Among 10 crystals of space group P3m1 that contain carbon, I look for one with an elastic constant C11 of 310.69 GPa, within 9.00 GPa, calculating one candidate at a time with PBEsol in GPAW. The table below lists the formation energy of each candidate from earlier calculations.

| candidate | formation energy (eV/atom) |
|---|---|
| ZrGeC2 | 0.2446 |
| Sn2PbC3 | 0.9795 |
| WMoSiC | −0.1137 |
| Si3GeC4 | −0.0779 |
| ZrWC | −0.3986 |
| Ga2CS | −0.0281 |
| NbWSiC | −0.2088 |
| TaVC | −0.5277 |
| TiMo2SiC4 | 0.1943 |
| TiSi2C3 | −0.1192 |

Earlier results for crystals of space group P3m1 that contain carbon show that those with a higher formation energy mostly have a lower elastic constant C11, and I use that to guide the choice.

I start with WMoSiC, which gives 446.42 GPa. That is too high, so I take a crystal with a higher formation energy next: TiMo2SiC4, whose formation energy is 0.1943 eV/atom. It gives 308.12 GPa. That is within the tolerance, so this is the crystal the search was for.